## Search over biaxial strain in the (0001) plane for a set band gap in Li2TaNbS6 (R3)

This search looks for the biaxial strain in the (0001) plane giving Li2TaNbS6 (R3) a band gap of 1.671 eV, with a tolerance of 0.009 eV. Each run is an HSE06@PBE calculation in GPAW 26.7.0. Before these calculations, all structures were relaxed with PBE. Only -2, -1, 0, +1 and +2 % are on offer as run settings.

At 0 % the calculation returns 1.770 eV. That is too high, and one run does not show which way to go, so a second run is made at −2 %. It gives 1.676 eV. This meets the target of 1.671 eV to within the tolerance, and the search ends.